At which strain along [0001] under uniaxial stress does the density of LiVO2 (R-3m) come to 4.61 g/cm³, within 0.01 g/cm³? Runs with PET-OMAD-S in UPET 0.3.1 were made to find out. No runs were possible between or beyond the listed settings, which were -3, -2, -1 and 0 %.

A first run at 0 % gave 4.56 g/cm³. The value so far was too low. Since stretching a crystal usually lowers its density, the next run used −2 %, which gave 4.61 g/cm³. With this the target was reached within the tolerance. The search took two runs in total.